# Setting share of Te replaced by Se to obtain a target density for BaTe (rock salt)

This search looked for the share of Te replaced by Se that brought the density of BaTe (rock salt) to 5.132 g/cm³, with a tolerance of 0.007 g/cm³, using PBEsol in VASP. The set of settings at which runs could be made was restricted to 0, 25, 50, 75 and 100 %.

A first calculation was made at 50 %. The result was 5.168 g/cm³. Being too high, the first result alone did not indicate which way to move. A second run at 100 % gave 5.112 g/cm³. From the last two runs, a linear estimate placed the target near 82 %. The nearest available setting, 75 %, gave 5.134 g/cm³. With the result within the tolerance around the target of 5.132 g/cm³, the search was complete after three runs.

The complete set of runs, in the order they were submitted, is given in the table that follows.

<table>
<tr><th>share replaced (%)</th><th>density (g/cm³)</th></tr>
<tr><td>50</td><td>5.168</td></tr>
<tr><td>100</td><td>5.112</td></tr>
<tr><td>75</td><td>5.134</td></tr>
</table>